Finding a crystal with the required mean nearest-neighbour distance among crystals that contain strontium

Task: among 8 crystals that contain strontium, identify one whose mean nearest-neighbour distance is 3.14 Å to within 0.04 Å. The mean nearest-neighbour distance is obtained with PBEsol calculations in GPAW 26.7.0, one crystal at a time.

The mean atomic mass, already known for each candidate, is listed below.

| candidate | mean atomic mass (u) |
|---|---|
| Sr2NiPtO6 (P-3m1) | 52.5 |
| SrMn2Sb2 (P-3m1) | 88.2 |
| Sr3As2 (P-3m1) | 82.5 |
| Ba3SrSn4O12 (Pmm2) | 58.3 |
| Rb2SrSnIBr5 (Pmmm) | 90.4 |
| SrGaSnH (P3m1) | 69.3 |
| Sr4GeBr4 (P-43m) | 82.5 |
| Sr2TiRuO6 (I4/m) | 42.0 |

For crystals that contain strontium, earlier results show the mean nearest-neighbour distance is mostly larger where the mean atomic mass is higher. That points the way.

Candidate 1 is SrMn2Sb2, with a mean nearest-neighbour distance of 2.73 Å.

Since the value falls short of the target, we choose a higher mean atomic mass: Rb2SrSnIBr5 (90.4 u), which gives 3.13 Å.

That matches the target within the tolerance, and the search is complete after two runs.